We want the uniaxial stress of SiGe3Sn2N8 (Cm) to be -9.536 GPa, give or take 0.900 GPa. The setting we change is the strain along [001] under uniaxial stress. Each run is a PET-OMAD-S calculation in UPET. Pick from -2.4, -1.2, +1.2 and +2.4 %. Those are the only settings we can run.

The first try is at -1.2 %, and it gives -4.698 GPa. The last value was too high. Since more stretching needs more tensile stress, the right move is toward -2.4 %. The result there is -9.453 GPa. That is within the tolerance, so the search stops here.